The aim is to find the biaxial strain in the (001) plane at which NbRuPb2O6 (P4/mmm) has a mean nearest-neighbour distance of 2.1306 Å, to within 0.0010 Å. Each trial setting is calculated with PBE using VASP. Runs are available at -2, -1, 0, +1 and +2 % and at no other settings.

The search opens with a run at 0 %, which gives 2.1464 Å. The value obtained so far is too high. Since stretching a crystal usually moves its atoms apart, the next run uses −2 %, which gives 2.1299 Å. That is within the tolerance, and the search stops here, after two runs in total. An interpolation between the runs suggests that the value would be exactly 2.1306 Å at about −1.92 %.